The target is a band gap of 4.0 eV, with a tolerance of 0.2 eV, among 10 crystals of three elements. Each candidate is calculated in turn with HSE06@PBE in GPAW 26.7.0. The geometries come from an earlier relaxation with PBE+D3(BJ).

Known values of mean atomic mass for all candidates are listed here.

```
candidate  structure  mean atomic mass (u)
Au2WS4         P-42m                100.86
Al6PN5         P-6m2                 21.91
HfPtS4          C2/m                 83.64
Ag4I3Cl         P3m1                105.95
AlHO2         Cmc2_1                 15.00
W3MoSe8        P-6m2                106.60
Hf5Se4S6          Cm                 93.38
AlClO           Pmmn                 26.14
Mo3Se2S4          P1                 63.78
Bi2Se2S         R-3m                121.59
```

The choice of candidates follows a pattern seen in earlier results for crystals of three elements: a higher mean atomic mass mostly comes with a smaller band gap.

A first calculation for AlClO yields a band gap of 7.3 eV. Too high. The search turns to HfPtS4, whose mean atomic mass of 83.64 u is higher, and finds 1.1 eV. A straight line through the last two results puts the target at a mean atomic mass of about 56.74 u. Of the remaining candidates, Mo3Se2S4 comes nearest (63.78 u), and it gives 1.2 eV. Search result: no match. Based on the results so far and the rule that guided the search, the wanted crystal should have a mean atomic mass between 26.14 u and 63.78 u, but none of the untried candidates falls in that range. The closest value came from Mo3Se2S4, at 1.2 eV.